Selecting one of the crystals of space group Imm2 by its maximum zone-centre phonon frequency without LO shift

The search covers 8 crystals of space group Imm2. Target: a maximum zone-centre phonon frequency without LO shift of 524.3 cm⁻¹, within 10.0 cm⁻¹. Each run is one CHGNet 0.3.0 calculation in the chgnet package for one candidate. From earlier calculations, the mean nearest-neighbour distance of each candidate is known:

| candidate | mean nearest-neighbour distance (Å) |
|---|---|
| Si5Ge | 2.376 |
| Al3As2P | 2.409 |
| AlGa2As3 | 2.478 |
| BaSrMgO3 | 2.257 |
| BaSrPdO3 | 2.245 |
| In2Te3 | 2.806 |
| In2S3 | 2.467 |
| In2Se3 | 2.606 |

Among crystals of space group Imm2, earlier results link mean nearest-neighbour distance and maximum zone-centre phonon frequency without LO shift: those with a larger mean nearest-neighbour distance mostly have a lower maximum zone-centre phonon frequency without LO shift. This helps us pick.

1. We calculate Al3As2P first. It gives 317.3 cm⁻¹.
2. Below the target. Next candidate: BaSrPdO3, with a smaller mean nearest-neighbour distance of 2.245 Å. Result: 521.3 cm⁻¹.

That matches the target. The search stops here.